## Selecting from crystals of two elements by band gap

Problem: which of 13 crystals of two elements has a band gap of 0.48 eV, within 0.10 eV? We calculate the band gap one candidate at a time, with PBEsol+SOC in the unnamed code.

The table below gives the known mean atomic mass of every candidate.

| candidate | mean atomic mass (u) |
|---|---|
| HgF2 (fluorite) | 79.53 |
| In2Pt (antifluorite) | 141.57 |
| InTe (rock salt) | 121.21 |
| Rb2S (antifluorite) | 67.67 |
| TiAs (P4/mmm) | 61.39 |
| CdF2 (fluorite) | 50.14 |
| Li2Se (antifluorite) | 30.95 |
| TlI (CsCl type) | 165.64 |
| NiSb (NiAs type) | 90.23 |
| LiI (rock salt) | 66.92 |
| K2Te (antifluorite) | 68.60 |
| GaAs (zinc blende) | 72.32 |
| Li2Te (antifluorite) | 47.16 |

We can use a trend found in earlier results for crystals of two elements. In these crystals, the band gap is mostly smaller where the mean atomic mass is higher. That guides our choice.

First we take LiI. Its band gap is 3.77 eV. That value is too high. A higher mean atomic mass should help, so we try TlI (165.64 u). The result is 0.43 eV. That is close enough to 0.48 eV. This crystal is our answer.